Using VASP 6.6.1 at the PBEsol level, we looked for a crystal among 12 crystals of three elements whose maximum zone-centre phonon frequency without LO shift is 399.59 cm⁻¹, within 20.00 cm⁻¹, one calculation at a time.

The mean nearest-neighbour distance of each candidate is already known from earlier calculations:

```
candidate     structure  mean nearest-neighbour distance (Å)
Cd4SeS3              Pm                                2.539
TiNb2Si2         P4/mbm                                2.504
SnPb2O6            C2/m                                2.099
TaRuN2            P-6m2                                2.166
Zr2HfN3          I4/mmm                                2.238
NbRuBi     half-Heusler                                2.699
AuPd2Bi         Heusler                                2.845
KRh2P2           I4/mmm                                2.530
Rb2SiF6           Fm-3m                                1.996
BaNa2S2           P-3m1                                2.874
TiTaSi     half-Heusler                                2.634
Si2SnN4          P2_1/m                                1.772
```

Going by earlier results for crystals of three elements, candidates with a larger mean nearest-neighbour distance should mostly have a lower maximum zone-centre phonon frequency without LO shift, so the choice is made on that basis.

1. First up is Zr2HfN3: its maximum zone-centre phonon frequency without LO shift comes out at 520.33 cm⁻¹.
2. Above the target, hence a larger mean nearest-neighbour distance: TiNb2Si2, with 2.504 Å, gives 488.09 cm⁻¹.
3. That is too high, so next is a crystal with a larger mean nearest-neighbour distance: TiTaSi, at 2.634 Å. It gives 287.56 cm⁻¹.
4. A straight line through the last two results puts the target at a mean nearest-neighbour distance of about 2.561 Å. Of those left, Cd4SeS3 comes nearest (2.539 Å), and it gives 289.13 cm⁻¹.
5. Since the value falls short, we chose KRh2P2, with a smaller mean nearest-neighbour distance of 2.530 Å, and obtained 390.62 cm⁻¹.

This is the crystal sought, so the search ends here.